Aim of this experiment: find, among 11 point defects in crystals that contain nitrogen, one with a defect formation energy of 1.879 eV (tolerance 0.200 eV). Method: SevenNet-l3i5 in SevenNet 0.13.0, one candidate after the other. Earlier calculations already give the outward shift of the neighbours for every candidate. These values are collected in the following table.

```
candidate  crystal structure                                               defect  mean outward shift of neighbours (Å)
B6PN5                     R3      P-on-B antisite (site 1 of 4), cell of 48 atoms                                 0.101
Sc3In2N5                Immm    In-on-Sc antisite (site 2 of 2), cell of 30 atoms                                 0.043
YSc2InN4                C2/m                   Sc-on-Y antisite, cell of 32 atoms                                -0.072
SiGe4SnN8               C2/m  N vacancy (next to 3 Ge and 1 Sn), cell of 27 atoms                                -0.059
HfTiN                   Cmmm                  Ti-on-Hf antisite, cell of 24 atoms                                -0.071
Ti2CN                  P-3m1            N vacancy (site 2 of 2), cell of 47 atoms                                 0.048
ZrTi2N3               I4/mmm  N vacancy (next to 2 Ti and 4 Zr), cell of 29 atoms                                 0.005
ScAl3N4                Pm-3m  N vacancy (next to 4 Al and 2 Sc), cell of 31 atoms                                 0.018
ZrHfN2                  C2/m  N vacancy (next to 2 Hf and 4 Zr), cell of 31 atoms                                 0.003
CrWMo2N4               P-3m1  N vacancy (next to 3 Cr and 3 Mo), cell of 31 atoms                                -0.044
NbAlN2                  R-3m                          N vacancy, cell of 27 atoms                                 0.045
```

Among point defects in crystals that contain nitrogen, a larger outward shift of the neighbours mostly goes with a higher defect formation energy, as earlier results show. We use this to choose which candidate to calculate. Run 1: the N vacancy in ZrTi2N3, which gives 2.773 eV. Since we are above the target, we move to a smaller outward shift of the neighbours. The N vacancy in CrWMo2N4, at -0.044 Å, gives 1.849 eV. This crystal is therefore the one we were looking for, and the search ends after two runs.